This memo tracks a search: for Zn4Te3Se (R3m), what strain along [0001] under uniaxial stress brings the volume per atom to 26.842 Å³ within 0.020 Å³? Each run uses Stillinger-Weber in LAMMPS. We can run the calculations at -1.5, -0.75, 0, +0.75 and +1.5 % and at no other settings.

First up is 0 %, giving 26.920 Å³. So far the result is too high. We know that stretching a crystal usually gives it more volume, so that points to -1.5 % as the next setting. It gives 26.747 Å³.

A linear estimate from the last two points puts the target near -0.68 %, so we run the closest setting, -0.75 %, and get 26.831 Å³. That is inside the tolerance, so the search stops here after three runs.